The question was which of these 9 crystals with the spinel structure has a lattice parameter a of 8.10 Å, give or take 0.10 Å. I ran the candidates one by one with PET-MAD-S 1.6 in UPET.

The mean atomic mass is already known for every candidate. Here it is:

| candidate | mean atomic mass (u) |
|---|---|
| MgSc2Se4 | 61.4 |
| In2CuS4 | 60.2 |
| MgRh2O4 | 42.0 |
| Na2WSe4 | 78.0 |
| CoNi2S4 | 43.5 |
| Sc2ZnSe4 | 67.3 |
| MgGa2O4 | 32.5 |
| CaY2Se4 | 76.3 |
| MgAl2O4 | 20.3 |

Among crystals with the spinel structure, a higher mean atomic mass mostly goes with a larger lattice parameter a. That guides the choice here.

I started with Sc2ZnSe4, which gave 11.00 Å. The value was too high, so the next candidate needed a lower mean atomic mass. MgGa2O4 has 32.5 u. Its result was 8.34 Å. Too high. Next was MgAl2O4, with a lower mean atomic mass of 20.3 u. The result was 8.08 Å. This one fits, so I stopped here.